The goal is to find the share of Bi replaced by Sn that brings the distance to the site's neighbours of InBi (P4/nmm) to 3.1008 Å, with a tolerance of 0.0040 Å. Each run is a PBEsol calculation in GPAW 26.7.0. In this exercise, calculations are limited to 0, 6.25, 12.5 and 25 %.

Starting at 25 %, we obtain 3.1901 Å. Our first run sat at the end of the range of settings, and its value came out too high. Only settings on one side remain, so we try 6.25 % next, which gives 3.1263 Å. We are closer now, but still short of the target. Going further to 0 % gives 3.1029 Å. This meets the target: at 0 % the result is 3.1029 Å, after three runs in total.

Here are all of these runs together, in the order we carried them out.

| share replaced (%) | mean distance to neighbours (Å) |
|---|---|
| 25 | 3.1901 |
| 6.25 | 3.1263 |
| 0 | 3.1029 |